For Al3Pt2 (P-3m1), the question is which biaxial strain in the (0001) plane gives an in-plane stress of 6.1 GPa, to within 0.7 GPa. It is answered with PW91 calculations in GPAW. No settings other than -3, -1.5, +1.5 and +3 % are available for calculation.

The first run, at -1.5 %, gives -3.9 GPa. Because more stretching needs more tensile stress, a value that is too low points towards +1.5 %. That setting yields 4.0 GPa. Drawing a straight line through the last two results gives about +2.3 %, so the next run is at +3 %, the nearest setting. It gives 7.6 GPa. The target of 6.1 GPa sits between the results for +1.5 % and +3 %, two neighbouring settings, and neither is close enough. +3 % gives the nearer value, 7.6 GPa. A linear fit between the two suggests about +2.4 %.